Which of these 16 crystals that contain indium has an effective hole mass of 0.352 mₑ, within 0.080 mₑ? I calculated the effective hole mass one candidate at a time with r2SCAN in VASP 6.6.1. These runs start from structures that PBE had already relaxed.

Earlier calculations give the minimum direct gap of every candidate, listed below.

```
candidate          minimum direct gap (eV)
AlGaIn2O6 (P-6m2)                     2.49
ScInCdO4 (Imma)                       2.44
Sc3In2N5 (I4/mmm)                     1.00
Y2ScInN4 (R-3m)                       1.92
GaInTeS (Pm)                          1.42
LuInSi2O7 (C2)                        3.97
Al6InAs6P (Imm2)                      1.64
Al3Ga4InN8 (Cm)                       2.16
AlInP2 (P3m1)                         1.65
AlInBN3 (P3m1)                        0.42
Sc2GaInO6 (R3)                        3.86
AlInS3 (P6_3/mmc)                     1.58
Sc4InN5 (C2/m)                        1.70
Al2In5As3P4 (R3m)                     0.72
AlIn3P4 (P-43m)                       1.54
Y2GaInO6 (P-6m2)                      2.98
```

Among crystals that contain indium, a larger minimum direct gap has mostly gone with a larger effective hole mass in earlier results, so the search uses that as a guide.

1. First candidate: Y2GaInO6. Its effective hole mass comes out at 1.234 mₑ.
2. Too high. Going to a smaller minimum direct gap, I picked Y2ScInN4 (1.92 eV), which gives 0.584 mₑ.
3. A linear estimate from the two most recent results suggests a minimum direct gap of approximately 1.54 eV. The nearest remaining candidate is AlIn3P4, with 1.54 eV, which yields 0.248 mₑ.
4. A straight line through the last two results puts the target at a minimum direct gap of about 1.66 eV. Among the remaining candidates, AlInP2 comes nearest, at 1.65 eV. It gives 0.312 mₑ.

This result fits, so this crystal is the answer and the search ends.